The question here is simple: which thickness of a film with (10-10) faces gives AlP (wurtzite) a minimum direct gap of 3.351 eV, to within 0.002 eV? We answer it step by step with PBE0@PBE calculations in GPAW. The crystal structures used here had already been relaxed with PBEsol, which is a different method. We are limited to a fixed set of settings here, namely 6.7, 10, 13.4 and 16.7 Å, so no other values can be chosen.

Our first calculation is at 10 Å. The result is 3.383 eV. That is too high, and a single run cannot tell us which way to go, so we make a second run at 6.7 Å. It gives 3.590 eV. The last step went the wrong way, so we try 16.7 Å, on the other side. It gives 3.350 eV. That falls within the tolerance, and the search is complete.